Here the share of Si replaced by Ge serves as the setting to be tuned. The goal is a formation energy of -2.454 eV/atom for SiO2 (P6_322), within 0.060 eV/atom, as calculated with PBE in the unnamed plane-wave code. The search is restricted to 0, 25, 50, 75 and 100 %, since runs are possible at these settings alone.

A first calculation is made at 75 %. It yields -1.851 eV/atom. Since the value is too high and one run gives no direction, the next run is at 25 %. It yields -2.466 eV/atom.

The result meets the target of -2.454 eV/atom within the tolerance. No further run is needed, and the search ends after two runs. The setting for exactly -2.454 eV/atom, interpolated between the runs, is about 26.0 %.